## Finding the pressure that gives La2YAl3O9 (Cmmm) the wanted lattice parameter c

In this exercise, the pressure is varied until the lattice parameter c of La2YAl3O9 (Cmmm) lies within 0.0030 Å of 3.7776 Å. The lattice parameter c is calculated with PET-OMat-S in UPET 0.3.1. Runs can only be set up at the following settings: 0, 3, 6 and 12 GPa.

The first run, at 3 GPa, gives 3.7578 Å. So far the result is too low, and it is known that pressure usually shortens the lattice parameters. The search therefore continues with 0 GPa and obtains 3.7766 Å. Since this is within the tolerance, no further runs are needed. In total the search took two runs.